### Which strain along [001] under uniaxial stress yields the wanted density in SnP (rock salt)

The goal is the strain along [001] under uniaxial stress at which SnP (rock salt) has a density of 6.03 g/cm³, to within 0.01 g/cm³. Each run uses MACE-MPA-0 in MACE. Runs are possible only at -4.5, -3, -1.5 and 0 %.

We start at -3 % and get 5.95 g/cm³. Current value: too low. Because stretching a crystal usually lowers its density, we move to -4.5 %. Result: 6.03 g/cm³. The target is 6.03 g/cm³, and this result lies within the tolerance. We stop here.